Target for TiAl3 (I4/mmm): pressure of -5.5 GPa, tolerance 0.5 GPa. The setting varied is biaxial strain in the plane normal to [001]. Calculations use PBE in the unnamed code. We can compute at -2.43, -1.2, -0.71, +0.28, +1.63, +1.91 and +4.03 %, and at no setting in between.

The starting run, at +0.28 %, yields -0.5 GPa. Current result: too high. Because stretching a crystal lowers the pressure in it, +1.91 % is the setting to try next. The run gives -3.0 GPa.

The last two runs put the target at about +3.54 % on a straight line. The closest setting, +4.03 %, gives -5.7 GPa. The target is met within tolerance after three runs. No further runs.